# Thickness of a hydrogen-capped film with (110) faces as a control parameter for the band gap of Si (diamond)

The aim here is to find the thickness of a hydrogen-capped film with (110) faces at which the band gap of Si (diamond) equals 0.85 eV to within 0.04 eV. The calculations use LDA as implemented in Quantum ESPRESSO. The structures were taken from an earlier relaxation with PBEsol. Calculations are available only at 3.8, 7.7, 11.5 and 15.4 Å.

The search starts at 3.8 Å, where the result is 2.04 eV.

A value that is too high at the extreme setting of the range leaves only one direction open. The search continued with 11.5 Å and obtained 0.86 eV. With this result inside the tolerance, the search is complete.